Which strain along [010] under uniaxial stress gives Si2CO6 (C2) a minimum direct gap of 6.156 eV, within 0.009 eV? This is found by calculation, with PBE in CP2K. Calculations are limited to -2, -1, 0, +1 and +2 %.

Starting at 0 %, the value comes out at 6.199 eV. Too high. The direction is not yet known, so a second run is made at −2 %. It gives 6.282 eV. A straight line through the last two runs reaches the target at about +1.0 %. The nearest available setting, +1 %, gives 6.150 eV. This lies close enough to the target of 6.156 eV, and the search stops after three runs.